At what biaxial strain in the (001) plane does the volume per atom of TiCo3Ir3Mo (P-4m2) come to 12.613 Å³ within 0.020 Å³? I determined this with PBEsol calculations in GPAW. The available runs cover -1, 0, +1 and +2 % and nothing in between.

At 0 % the result is 12.753 Å³.

At this point the value was too high, and it is known that stretching a crystal usually gives it more volume. Following that, I tried −1 %, which gave 12.612 Å³.

This result meets the target within the tolerance, and two runs were enough.

By interpolation between runs, the value would be exactly 12.613 Å³ at about −0.99 %.